### Finding the pressure that gives AlNiCu2 (F-43m) the maximum zone-centre phonon frequency without LO shift we want

This example shows how to search for the pressure that brings the maximum zone-centre phonon frequency without LO shift of AlNiCu2 (F-43m) to 315.4 cm⁻¹, within 1.0 cm⁻¹. Each run is a PBEsol calculation in VASP. Only the following settings are available for the runs: 0, 1.5, 3 and 6 GPa.

At 6 GPa, the first run comes out at 334.2 cm⁻¹.

Our first run sat at one end of the range of settings, and the value it gave was too high. The only way forward is towards the other end, so we try 1.5 GPa next and obtain 320.2 cm⁻¹.

The last two runs define a straight line, which crosses the target near 0.0 GPa. The closest setting on offer is 0 GPa. It gives 315.2 cm⁻¹.

This is near enough to 315.4 cm⁻¹, so we stop after three runs.